# Worked example: choosing from crystals of space group Cm by density

Which of 12 crystals of space group Cm has a density of 6.86 g/cm³, to within 0.30 g/cm³? The density is calculated with PBEsol in VASP, one candidate at a time.

Each candidate's mean atomic mass is available in advance, and the values are set out below.

```
candidate	mean atomic mass (u)
GaInBiP	106.12
GaAgTeSe	96.04
TiSn3Te2Se2S4	78.78
YSc4Ga2N7	36.16
La2Al6AuPt	83.18
MgCd3Te4	108.99
Al3SbAs2	58.76
TaNb2Al7Co2	56.13
Ga5InSb3N3	72.56
Zr2Hf4CN5	81.54
In4CuAg6Au	113.92
Li4VInO6	24.13
```

For crystals of space group Cm, earlier results indicate that the density is mostly higher where the mean atomic mass is higher. We let this steer the search. Take TiSn3Te2Se2S4 first. Its calculated density is 5.07 g/cm³. Too low, so a higher mean atomic mass is wanted. We take GaAgTeSe (96.04 u), which yields 7.22 g/cm³. Drawing a straight line through the two most recent results, we expect the target near a mean atomic mass of 93.15 u. The closest remaining candidate is La2Al6AuPt, at 83.18 u, which yields 6.82 g/cm³. This is the crystal we were looking for, so the search ends here.